Candidates with a given ionisation energy from films with (010) faces

Among 13 films with (010) faces, one with an ionisation energy within 0.200 eV of 4.932 eV is sought. Calculations with PBE in Quantum ESPRESSO 7.5 are run for one candidate at a time. Each candidate's mean nearest-neighbour distance comes from earlier calculations and is shown in the following table.

```
candidate       crystal structure    film  mean nearest-neighbour distance (Å)
Ga5AsP4(010)                   Cm   5.9 Å                               2.3755
Ge2N2O(010)                Cmc2_1   5.8 Å                               1.7738
GaAlN2(010)                    Cm   7.9 Å                               1.8729
AlIn3P4(010)                   Cm  10.3 Å                               2.4627
Li2TaNbO6(010)               Amm2   6.6 Å                               1.8778
Nb2AsP(010)                    Pc  14.5 Å                               2.5347
SiGeO4(010)                  Cmmm   6.2 Å                               1.7932
CaTi2O5(010)                 Pmmn   5.9 Å                               1.8849
ZnCd2Se2S(010)                 Cm   4.2 Å                               2.4021
NbVO5(010)                     Cm   3.7 Å                               1.7436
MgZnO2(010)                  C2/m   7.6 Å                               2.0554
Sc4AlInN6(010)               Cmmm   6.7 Å                               2.1339
Cs2CuAgO2(010)               C2/m   5.9 Å                               2.1953
```

For films with (010) faces, earlier results suggest that the ionisation energy is mostly lower where the mean nearest-neighbour distance is larger. Candidates are chosen with this in mind.

Starting with CaTi2O5(010), the calculation gives 6.686 eV.

Too high. The search turns to Cs2CuAgO2(010), whose mean nearest-neighbour distance of 2.1953 Å is larger, and finds 2.184 eV.

A linear estimate from the last two results gives a mean nearest-neighbour distance of about 2.0058 Å. With 2.0554 Å, MgZnO2(010) is the closest of the remaining crystals, and it yields 4.829 eV.

This is the crystal that was looked for, so the search ends here.